We seek the pressure at which Na3CuI4 (R-3m) attains a density of 4.503 g/cm³, within 0.020 g/cm³, using MACE-MPA-0 calculations in MACE. Calculations are, however, available only at 0, 0.5, 1, 1.5 and 2 GPa, so the answer must be drawn from these settings alone.

A first calculation at 0 GPa produces 4.226 g/cm³. It is known that pressure raises the density. As the result obtained so far is too low, the search moves accordingly to 0.5 GPa, where the value is 4.328 g/cm³.

Drawing a straight line through the two most recent results, one expects the target at roughly 1.36 GPa. At 1.5 GPa, the nearest available setting, the value is 4.507 g/cm³. The result lies within the tolerance, so no further runs are needed.

The table that follows sets out all of these runs in the sequence in which they were performed.

```json
[
  {"pressure (GPa)": 0, "density (g/cm³)": 4.226},
  {"pressure (GPa)": 0.5, "density (g/cm³)": 4.328},
  {"pressure (GPa)": 1.5, "density (g/cm³)": 4.507}
]
```